For CsPbBr2Cl (P4/mmm), we want to find the biaxial strain in the (110) plane at which the band gap comes to 1.72 eV, within 0.01 eV. We answer this with calculations using r2SCAN+rVV10 in VASP 6.6.1. The atomic positions and cell shapes come from an earlier relaxation with LDA. To answer this, we work with a short list of settings: -2, -1, 0, +1 and +2 %. No other settings can be used for the runs.

The first run, at 0 %, gives 1.69 eV. This is too low. From one run alone we cannot tell which way to move, so a second run is made at -1 %. It gives 1.57 eV. The value got worse, which means we went in the wrong direction. We next run at +1 %, on the opposite side, and get 1.72 eV. We have reached 1.72 eV within the tolerance, and the search ends here.